Using PBE in Quantum ESPRESSO 7.5, candidates from 9 crystals that contain bromine are calculated one after another until one has a mean nearest-neighbour distance of 2.174 Å, within 0.060 Å.

Known mean atomic masses of the candidates:

| candidate | mean atomic mass (u) |
|---|---|
| TlPbBr3 (Pnma) | 130.3 |
| PdPBr (P2_12_12_1) | 72.4 |
| Li2IBr (R3m) | 55.2 |
| NiH4BrClO2 (Cm) | 23.3 |
| Cs2HBr (P4/mmm) | 86.7 |
| KLaBr2Cl2 (R3m) | 68.1 |
| Cs2YInBrCl5 (I4mm) | 72.7 |
| Ag4Br3Cl (Pm-3m) | 88.3 |
| Cs3RbBr2Cl2 (I4/mmm) | 89.4 |

Earlier results show a pattern for crystals that contain bromine. Those with a higher mean atomic mass mostly also have a larger mean nearest-neighbour distance, which guides the next pick. The first candidate is Cs2YInBrCl5. Its mean nearest-neighbour distance comes out at 2.929 Å. That is too high, so a crystal with a lower mean atomic mass is next: Li2IBr, at 55.2 u. It gives 2.607 Å. A linear estimate gives a mean atomic mass of about 31.7 u. The closest remaining candidate is NiH4BrClO2, at 23.3 u, with 1.419 Å. Outcome: no match. The results and the search rule set a window for mean atomic mass from 23.3 u to 55.2 u. No untried candidate lies in the window. The closest result was 2.607 Å, for Li2IBr.